Target: a transverse strain of -0.4 % for Zr2TiAl (R-3m), within 0.1 %, set by strain along [11-20] under uniaxial stress. Runs use SevenNet-0 in SevenNet. The accessible settings are limited to -1.6, -0.8, +0.8 and +1.6 %.

At -0.8 %, the first result is 0.4 %. So far the value is too high, and a crystal that is stretched in one direction usually shrinks across it. This points to +0.8 %, which gives -0.4 %. The target -0.4 % is met within the tolerance, which ends the search after two runs.